In this exercise we ask at which pressure the mean nearest-neighbour distance of Hf3P2Se2S (Amm2) reaches 2.5578 Å, within 0.0020 Å. We answer the question with PBE calculations in VASP. Only 0, 1.5, 3, 4.5 and 6 GPa are available as settings for the runs, and any answer must be chosen from among them.

We begin with a run at 1.5 GPa, which gives 2.5798 Å. Since the value is too high and pressure usually brings the atoms closer together, there is no need to test settings on the other side. The next run, at 4.5 GPa, produces 2.5648 Å. Fitting a straight line through the last two runs, we expect the target at about 5.9 GPa, so the next run is at 6 GPa, the nearest possible setting. It gives 2.5569 Å. That is close enough to the target of 2.5578 Å, and the search stops after three runs.